### YS (rock salt): which pressure gave the longitudinal speed of sound we were after

What we set out to find was the pressure that brought the longitudinal speed of sound of YS (rock salt) to 5.56 km/s within 0.01 km/s, using PET-OMAD-S calculations in UPET 0.3.1. Only the settings 0, 0.5, 1 and 1.5 GPa are admissible for the calculations.

To begin with we ran at 0 GPa, and the result was 5.52 km/s.

That first run, at the outermost setting, gave a value that was too low. Nothing lay past it, so we went the other way to 1 GPa, and the result was 5.61 km/s.

A straight line through the last two runs reached the target at about 0.44 GPa. The nearest setting available was 0.5 GPa, and it gave 5.56 km/s.

That was within the tolerance, so we stopped there.